## Finding the biaxial strain in the (0001) plane that gives MgZnSeS (P3m1) the wanted volume per atom

Using MACE-MPA-0 in MACE 0.3.16, I vary the biaxial strain in the (0001) plane until the volume per atom of MgZnSeS (P3m1) is 24.2 Å³ to within 0.1 Å³. I can only run the calculations at -1.2, 0, +1.2 and +2.4 %.

Run 1 at −1.2 %: 23.2 Å³.

The current value is too low, and stretching a crystal usually gives it more volume. That points me to 0 %, which came out at 23.5 Å³.

A straight line through the last two runs reaches the target at about +2.8 %. The nearest setting available is +2.4 %, which gives 24.2 Å³.

That matches 24.2 Å³ within tolerance. Done.